The task is to find the biaxial strain in the (0001) plane at which TaWS4 (P-3m1) has a volume per atom of 17.319 Å³, to within 0.080 Å³. I use PBE+D3(BJ) in VASP for the runs. In this workflow I am limited to the settings -2.4, -1.2, 0, +1.2 and +2.4 %.

At 0 %, the first calculation yields 18.109 Å³. At this point the result was too high. It is known that stretching a crystal usually gives it more volume, so the next run used -1.2 % and gave 17.732 Å³.

A straight line through the last two runs reaches the target at about -2.5 %. The nearest available setting is -2.4 %, which gives 17.353 Å³. That is within the tolerance, so the search stops here.